We sought the pressure at which the lattice parameter a of GaIn5As6 (P-4m2) reaches 4.302 Å, within 0.002 Å, using MACE-MPA-0 calculations in MACE 0.3.16. Only the settings 0, 0.5, 1 and 1.5 GPa can be computed.

The starting point was 0.5 GPa, which gave 4.316 Å. So far the result is too high. It is known that pressure usually shortens the lattice parameters. The search therefore moves to 1 GPa. There the value is 4.302 Å. This lies within the tolerance of the target value. No further runs are needed.